# Screening crystals that contain arsenic by estimated Vickers hardness

There are 12 crystals that contain arsenic to choose from. We want one whose estimated Vickers hardness is 6.4 GPa, to within 0.1 GPa. The estimated Vickers hardness is calculated for each candidate in turn, with UPET 0.3.1 at the PET-OMAD-S level. The mean nearest-neighbour distance of every candidate is already known from earlier calculations. Here they are.

| candidate | mean nearest-neighbour distance (Å) |
|---|---|
| Al6SbAs4P (Cm) | 2.4389 |
| GaB4As5 (Cm) | 2.1050 |
| Ga4SbAs2P (I-42m) | 2.4208 |
| Al2GaSbAs2 (I-4m2) | 2.5051 |
| Al4GaIn3As2P6 (Cm) | 2.4130 |
| AlInAs2 (R3m) | 2.5010 |
| In3SbAs2 (P3m1) | 2.6662 |
| AlGa2As2P (Imm2) | 2.3915 |
| AlIn5As6 (Cm) | 2.5605 |
| In3SbAsP (Cm) | 2.6100 |
| Ga3AsP2 (P3m1) | 2.3670 |
| InAs (Pa-3) | 2.6252 |

We pick candidates using earlier results for crystals that contain arsenic. In that group, a larger mean nearest-neighbour distance mostly means a lower estimated Vickers hardness. For Ga4SbAs2P, the first candidate, we get 5.8 GPa. This is too low. So we pick a crystal with a smaller mean nearest-neighbour distance: AlGa2As2P, at 2.3915 Å. It gives 5.8 GPa. Since the value is too low, we look for a smaller mean nearest-neighbour distance. Ga3AsP2 has 2.3670 Å. It gives 6.4 GPa. The result is close enough to the target. So this crystal is the one we wanted.